Search among crystals that contain arsenic for a given bulk modulus

Among 11 crystals that contain arsenic, one with a bulk modulus of 76 GPa, within 3 GPa, was sought by calculating candidates in sequence with MACE and MACE-MPA-0.

I list below the volume per atom of the candidates, as known from earlier calculations.

```
candidate,volume per atom (Å³)
ZnPbAsP (P3m1),26.3
CsNaCd8As6 (Pmmm),27.8
Al2B3As5 (R3m),17.6
Al5As4P (Imm2),22.8
In2AsP (P4/mmm),22.2
Al5Sb2As2P (Cm),25.0
AlIn2AsN2 (Imm2),17.5
Nb2AsP (P-6m2),16.4
Li4Fe4As3P (Amm2),14.2
Al8Sb4As3P (C2),25.8
Al6As2C3 (R-3m),15.0
```

Earlier results for crystals that contain arsenic show that those with a larger volume per atom mostly have a lower bulk modulus, and I used this to guide the choice.

1. I began with CsNaCd8As6, which gave 24 GPa.
2. As the result was below the target, the next candidate needed a smaller volume per atom. In2AsP, with 22.2 Å³, gave 71 GPa.
3. With the result too low, a smaller volume per atom was called for, and Al2B3As5 (17.6 Å³) came next, giving 75 GPa.

Its value matches the target of 76 GPa within the tolerance, so this is the crystal I was looking for.